Finding the biaxial strain in the (100) plane that sets the minimum direct gap of ScNbPb2O6 (Amm2)

This search looks for the biaxial strain in the (100) plane at which the minimum direct gap of ScNbPb2O6 (Amm2) comes to 2.829 eV, within 0.010 eV. Each run uses PBE in Quantum ESPRESSO. Only the values -4.5, -3, -1.5 and 0 % can be sampled in the calculations.

The search begins at −4.5 %, which gives 2.699 eV.

Run one used the outermost setting, and the value came out too low. The remaining settings are all on one side. The search moved to −1.5 %. This run gave 2.858 eV.

Since the target falls between the values at −4.5 % and −1.5 %, the next run is at −3 %. It gives 2.787 eV.

No setting meets the target. The settings −3 % and −1.5 % are neighbours, and the target of 2.829 eV lies between their results. Neither result is within the tolerance. The closest is −1.5 %, with 2.858 eV. A straight line between the two results reaches the target at about −2.1 %.